### Finding the biaxial strain in the (110) plane at which SrCaNi8Sn4 (I422) reaches a target volume per atom

We look for the biaxial strain in the (110) plane that brings the volume per atom of SrCaNi8Sn4 (I422) to 17.04 Å³ (tolerance 0.01 Å³), calculating with PET-OMat-S in UPET. Calculations can be done at 0, +0.8, +1.6 and +2.4 % and at no other setting.

We start at 0 % and get 16.98 Å³.

The value so far is too low. Since stretching a crystal usually gives it more volume, the next setting to try is +1.6 %. It gives 17.12 Å³.

Going by a straight line through the last two results, the target should be near +0.69 %. At +0.8 %, the nearest setting, we get 17.04 Å³.

That matches 17.04 Å³ within the tolerance, so no more runs are needed.